# Matching a target minimum optical phonon frequency within a set of crystals of space group P-4m2

The task is to identify which of 10 crystals of space group P-4m2 has a minimum optical phonon frequency of 51 cm⁻¹, within 5 cm⁻¹. The minimum optical phonon frequency is calculated with PET-OMAD-S in UPET, one candidate at a time. The bulk modulus of each candidate is known from earlier calculations and is listed below.

| candidate | bulk modulus (GPa) |
|---|---|
| Zn2TeS | 59.7 |
| Ga3InB2P6 | 97.8 |
| GaIn3N4 | 140.1 |
| ScAlN2 | 166.8 |
| AlBAs2 | 90.9 |
| AlGa2InP4 | 75.2 |
| InB3P4 | 125.8 |
| AlBP2 | 111.3 |
| Pt2BrN | 121.7 |
| GeSnPb2 | 37.9 |

Earlier results for crystals of space group P-4m2 show that those with a higher bulk modulus mostly have a higher minimum optical phonon frequency. This guides the choice of candidates.

For Pt2BrN, the first candidate, the minimum optical phonon frequency comes out as 99 cm⁻¹. The value is above the target. A lower bulk modulus is therefore sought, and Ga3InB2P6 (97.8 GPa) is calculated next, giving 51 cm⁻¹. It is thus the crystal that was sought, and the search ends here.